# Which of the films that contain scandium has the band gap we want?

Among 14 films that contain scandium, the aim is one with a band gap of 2.04 eV, give or take 0.10 eV. The band gap is calculated with PBEsol in Quantum ESPRESSO 7.5 for one candidate after another.

The table below lists the mean nearest-neighbour distance of each candidate, taken from earlier calculations.

```
candidate         crystal structure                     film  mean nearest-neighbour distance (Å)
ScInO3(11-20)                  P3m1                    6.7 Å                                2.037
Sc2InN3(100)                   C2/m                   13.6 Å                                2.219
YSc4N5(100)                    I4/m                    7.2 Å                                2.091
ScTaO4(110)                  I4_1md                    7.1 Å                                1.919
Sc4CdPb(11-20)                P-6m2                   10.0 Å                                2.954
Sc5ZrAl3(10-10)                   –  13 Å, Zr at the surface                                2.841
La2ScAlO6(11-20)                R-3                    5.6 Å                                1.979
ScCd3(0001)                P6_3/mmc                    7.2 Å                                3.027
Y2Sc2InN5(100)                 C2/m                   14.3 Å                                2.162
ScVSi2Ge2(010)                 Amm2                    7.3 Å                                2.516
LaScO3(10-10)              P6_3/mmc                   12.9 Å                                2.104
Sc2CO(11-20)                  P-6m2                    7.5 Å                                2.103
YScN2(010)                     C2/m                    8.3 Å                                2.175
Sc3InN4(100)                 I4/mmm                   11.3 Å                                2.199
```

Earlier results for films that contain scandium show that those with a larger mean nearest-neighbour distance mostly have a smaller band gap, which helps guide the choice.

Starting with ScTaO4(110), the calculation gives 3.42 eV.

Too high, then. Next is Sc2InN3(100), whose mean nearest-neighbour distance of 2.219 Å is larger, and it yields 0.73 eV.

Joining the last two results with a straight line points to a mean nearest-neighbour distance of roughly 2.073 Å. That makes YSc4N5(100), with 2.091 Å, the next choice. It returns 0.60 eV.

The result for YSc4N5(100) moved away from the target, against the rule of thumb, so mean nearest-neighbour distance is not all that counts. The search goes on. To bring the value up, a crystal with a smaller mean nearest-neighbour distance is chosen: La2ScAlO6(11-20), at 1.979 Å. It gives 3.82 eV.

A linear estimate aims at a mean nearest-neighbour distance of about 2.041 Å, and ScInO3(11-20), at 2.037 Å, is the nearest candidate remaining. It gives 2.01 eV.

That matches the target of 2.04 eV, so this crystal is the one sought.